Which strain along [001] under uniaxial stress gives Nb2V2CN3 (Imm2) the wanted uniaxial stress

For Nb2V2CN3 (Imm2), we vary the strain along [001] under uniaxial stress and calculate the uniaxial stress with PBEsol in VASP 6.6.1 until it meets 6.97 GPa, within 1.00 GPa. We can run calculations only at -3, -1.5, +1.5 and +3 %.

The search begins at -1.5 %, with a result of -6.91 GPa.

The current result is too low, and more stretching needs more tensile stress. The next run therefore uses +3 % and yields 13.33 GPa.

A linear estimate from the last two runs puts the target near +1.6 %. We run at +1.5 %, the closest available setting, and obtain 6.77 GPa.

That is within the tolerance, which ends the search after three runs.